A chosen electron affinity sought among sheets that contain tin

Sought among 12 sheets that contain tin: an electron affinity of 3.9 eV, within 0.1 eV. Candidates are calculated one at a time with PBE in VASP.

Below are the band gaps of all candidates, as calculated earlier.

```
candidate   band gap (eV)
Cd2SnBr6              2.6
SnCl2                 2.4
HfMoSnS6              0.3
CdSnBr6               2.0
Sn4Te3Se              0.8
ZrSnF6                4.9
GeSn2S6               1.3
Zn2SnBr6              2.8
V2Sn3O8               2.2
SnBi2Te4              0.8
HfSn2SeS5             0.6
ZrHfTiSnS8            0.8
```

Previous results for sheets that contain tin mostly pair a larger band gap with a smaller electron affinity, and candidates are chosen accordingly.

The first candidate, SnCl2, gives 4.4 eV. The value is above the target, so the next candidate has a larger band gap. This is Zn2SnBr6 (2.8 eV), which gives 3.6 eV. Linear estimate: band gap of about 2.6 eV. Closest remaining candidate Cd2SnBr6 (2.6 eV) gives 3.9 eV. Match found after three runs: this crystal meets 3.9 eV within tolerance.